**Finding a target surface energy among films that contain indium**

Starting from 14 films that contain indium, candidates were calculated one by one with SevenNet-l3i5 in SevenNet 0.13.0 to find one with a surface energy of 0.575 J/m², within 0.060 J/m². Before the search, the mean nearest-neighbour distance of each candidate was already known from earlier calculations:

| candidate | crystal structure | film | mean nearest-neighbour distance (Å) |
|---|---|---|---|
| In3Sb2As(11-20) | P3m1 | 4.5 Å | 2.757 |
| GaInSb2(11-20) | P3m1 | 4.4 Å | 2.698 |
| MgIn2N2(11-20) | R-3m | 10.0 Å | 2.172 |
| InAg2BS4(100) | I-4 | 11.1 Å | 2.147 |
| GaInSbAs(11-20) | P3m1 | 4.4 Å | 2.540 |
| GaIn2As2N(100) | Imm2 | 7.8 Å | 2.184 |
| In3AsP2(100) | I-4m2 | 4.3 Å | 2.546 |
| LaInCu2O4(010) | C2/m | 3.6 Å | 1.897 |
| LiInSi2O6(001) | C2/c | 10.1 Å | 1.699 |
| Ga2InAu2(0001) | P6_3/mmc | 6.4 Å | 2.654 |
| Sc3In2N5(100) | C2/m | 4.6 Å | 2.087 |
| ScInN2(010) | C2/m | 8.1 Å | 2.184 |
| InBi(100) | P4/nmm | 12.4 Å | 3.144 |
| In2SbAs(11-20) | P3m1 | 6.8 Å | 2.717 |

The choice of the next candidate was guided by earlier results for films that contain indium: in these, a larger mean nearest-neighbour distance was mostly found together with a lower surface energy.

1. First, In3AsP2(100) was calculated, giving 0.443 J/m².
2. The result was below the target, and the next candidate was chosen with a smaller mean nearest-neighbour distance. This was GaInSbAs(11-20) (2.540 Å), which gave 0.363 J/m².
3. For GaInSbAs(11-20), the value moved the wrong way despite the rule of thumb, which showed that the mean nearest-neighbour distance was not the only factor. The search was continued. Being too low, this pointed to a crystal with a smaller mean nearest-neighbour distance. The choice was GaIn2As2N(100), with 2.184 Å, and it gave 0.268 J/m².
4. GaIn2As2N(100) did not follow the rule of thumb, and its result lay further from the target. The mean nearest-neighbour distance was thus not all that counted, and the search went on. To raise the value, a smaller mean nearest-neighbour distance was needed. LaInCu2O4(010), with a mean nearest-neighbour distance of 1.897 Å, came next and gave 0.526 J/m².

This crystal satisfied the target within the tolerance, and no further candidates were checked.